At what share of Al replaced by In does AlN (rock salt) have a volume per atom of 12.6 Å³, within 0.2 Å³? PET-MAD-S 1.6 runs in UPET are used to find out. The available settings are 0, 25, 50, 75 and 100 %, and nothing in between can be run.

Starting at 0 % yields 8.2 Å³. Run one took an extreme setting and fell short. Settings on one side are all that is left. Trying 25 % gives 9.5 Å³. From the last two runs, a linear estimate gives roughly 85 %. 75 % is the nearest setting on offer, and it yields 11.7 Å³. A straight line through the last two runs reaches the target near 95 %. The nearest available setting is 100 %, which gives 12.6 Å³. Close enough to 12.6 Å³. The search stops after four runs.